**Choosing the pressure for a set mean nearest-neighbour distance in HfCd4SnO8 (P2/m)**

The question is which pressure brings the mean nearest-neighbour distance of HfCd4SnO8 (P2/m) to 2.1256 Å within 0.0010 Å. It is answered by runs with r2SCAN in VASP 6.6.1. The available settings are limited to 0, 2.5, 5 and 7.5 GPa.

At 0 GPa, the first calculation gives 2.1328 Å. So far the value is too high. It is known that pressure usually brings the atoms closer together. This points to 2.5 GPa as the next setting. The result is 2.1257 Å. This meets the target of 2.1256 Å. The search took two runs.